Exercise: at which strain along [001] under uniaxial stress does the density of Cu3Au4PdSn4 (C2/m) reach 12.56 g/cm³, within 0.01 g/cm³? We answer this with calculations using LDA in the unnamed plane-wave code. The allowed settings are -3.6, -2.4, -1.2 and 0 %. We cannot run a calculation at any other setting.

Start with 0 %. The calculation returns 12.39 g/cm³. The value so far is too low. We know that stretching a crystal usually lowers its density. So the next setting is -2.4 %, on the side this points to. It gives 12.50 g/cm³.

By a linear estimate, the target is reached at about -3.7 %. We take -3.6 %, the nearest setting. The run gives 12.56 g/cm³. The target of 12.56 g/cm³ is reached within the tolerance. The search ends after three runs.